Be2CdHgS4 (P3m1): thickness of a film with (11-20) faces required for a given mean nearest-neighbour distance

Task: find the thickness of a film with (11-20) faces that brings the mean nearest-neighbour distance of Be2CdHgS4 (P3m1) to 2.1999 Å (tolerance 0.0007 Å). Method: PBEsol, program: the unnamed code. Runs can be carried out at 3.7, 5.6, 7.5 and 9.3 Å and at no other setting.

At 9.3 Å, the first run yields 2.2141 Å. The first run used a setting at one end of the range, and its value was too high. Only settings on one side remain, so the next run uses 5.6 Å. It gives 2.1983 Å. The target is enclosed by the runs at 5.6 Å and 9.3 Å. At 7.5 Å, between them, the value is 2.2001 Å. This meets the target 2.1999 Å within the tolerance. The search ends, having taken three runs.